### Finding a match for a specified Fermi velocity among crystals that contain palladium

We searched among 11 crystals that contain palladium for one with a Fermi velocity of 5.21 ×10⁵ m/s, within 0.30 ×10⁵ m/s, calculating the Fermi velocity with LDA in SIESTA 5.4.2 for one candidate at a time.

For each candidate, the volume per atom obtained in earlier calculations is given in the table below.

| candidate | volume per atom (Å³) |
|---|---|
| AuPd (R-3m) | 15.397 |
| FeNiPd2 (P2/m) | 12.586 |
| Li2AuPd (Heusler) | 12.651 |
| InAuPd2 (Heusler) | 15.966 |
| Co3Pd (Pmm2) | 11.233 |
| Fe2CoPd (P4/mmm) | 11.606 |
| TaPd2 (Immm) | 14.854 |
| Pd2Si (antifluorite) | 14.717 |
| CuPdO2 (R-3m) | 10.591 |
| PdIr3 (Cu3Au type) | 13.909 |
| InCoCuPd (F-43m) | 13.554 |

Among crystals that contain palladium, earlier results indicate that a larger volume per atom is mostly accompanied by a higher Fermi velocity. This relation was used to select the next candidate.

The initial calculation, for FeNiPd2, gives 3.00 ×10⁵ m/s.

As the value lies below the target, the search continued with PdIr3, which has a larger volume per atom of 13.909 Å³ and gives 3.77 ×10⁵ m/s.

This is below the target, so we turned to a crystal with a larger volume per atom, namely TaPd2 (14.854 Å³), which gives 5.50 ×10⁵ m/s.

This candidate is accordingly the crystal in question, which brought the search to an end.